# Matching a set minimum direct gap: survey of crystals of four elements

The task is to find which of 10 crystals of four elements has a minimum direct gap of 4.73 eV, to within 0.10 eV. The minimum direct gap is calculated for one candidate at a time with r2SCAN in the unnamed code. For guidance, the mean atomic mass of each candidate, already known, is tabulated below.

```
candidate   structure  mean atomic mass (u)
ScAlAsN          P3m1                 40.22
Sc2TiSiO7          Cm                 25.26
ZnAu2SiSe4        I-4                100.41
YAl3In2N6        P3m1                 40.29
ZnAlGaO4         Imma                 32.30
K2TiWO6          Amm2                 40.59
YGa2BN4          P3m1                 36.90
InPbAsSe          R3m                118.98
Mg4CdTe4Se       R-3m                 79.90
TaNbH2O6          R-3                 37.19
```

For crystals of four elements, previous results indicate that the minimum direct gap is mostly smaller where the mean atomic mass is higher. The choice of the next candidate follows this trend.

The first calculation, for ScAlAsN, yields 2.10 eV. Next comes Sc2TiSiO7, chosen for its lower mean atomic mass of 25.26 u because the last result was too low, and it yields 4.67 eV. This is the crystal sought, and the search ends after two runs.